We wanted to find the pressure at which the band gap of CdTe (zinc blende) came to 1.985 eV, within 0.020 eV, and answered this with DD-r2SCANH calculations in VASP 6.6.1. The structures used here had first been relaxed with a different method, r2SCAN. The available settings were 0, 1, 2, 3 and 4 GPa, and no calculations were made between or beyond them.

A first run was made at 0 GPa. It gave 1.640 eV. With the first run at the end of the available range and its result too low, every remaining candidate lay on one side. We took 1 GPa next and obtained 1.746 eV.

From the last two runs, a linear estimate put the target at about 3.3 GPa. The nearest setting we could use was 3 GPa. It gave 1.919 eV. Drawing a straight line through the last two results, we estimated the target at about 3.8 GPa. We ran at 4 GPa, the nearest available setting, and obtained 1.998 eV. With the result inside the tolerance around the target of 1.985 eV, the search finished after four runs.